In this section I try to find which of 9 crystals of the NiAs type that contain arsenic has a density of states near the Fermi level of 0.567 states/eV per atom to within 0.010 states/eV per atom, calculating the density of states near the Fermi level of one candidate after another with PBEsol in VASP 6.6.1.

Earlier calculations provide the mean nearest-neighbour distance of all the candidates, and these values are collected in the following table.

| candidate | mean nearest-neighbour distance (Å) |
|---|---|
| AgAs | 2.706 |
| MoAs | 2.540 |
| GdAs | 2.944 |
| IrAs | 2.548 |
| BAs | 2.303 |
| CoAs | 2.376 |
| NiAs | 2.420 |
| AlAs | 2.624 |
| GaAs | 2.664 |

Among crystals of the NiAs type that contain arsenic, previous results suggest that when the mean nearest-neighbour distance is larger, the density of states near the Fermi level is mostly lower, so this relation was used to select candidates.

I started with AgAs, and its density of states near the Fermi level comes out as 0.430 states/eV per atom. The result is too low, which points to a smaller mean nearest-neighbour distance. The next candidate is therefore IrAs, with a mean nearest-neighbour distance of 2.548 Å, and it gives 0.537 states/eV per atom. According to a straight line through the last two results, a mean nearest-neighbour distance of about 2.504 Å should meet the target. The closest of the remaining crystals is MoAs, with 2.540 Å, which gives 0.509 states/eV per atom. The value for MoAs moved away from the target instead of toward it, so the mean nearest-neighbour distance is not the whole story, and further candidates were tried. Since the result is too low, I chose a crystal with a smaller mean nearest-neighbour distance next, namely NiAs (2.420 Å), and it gives 0.560 states/eV per atom. This is close enough to the target of 0.567 states/eV per atom, so this crystal is the one that was sought, found after four runs.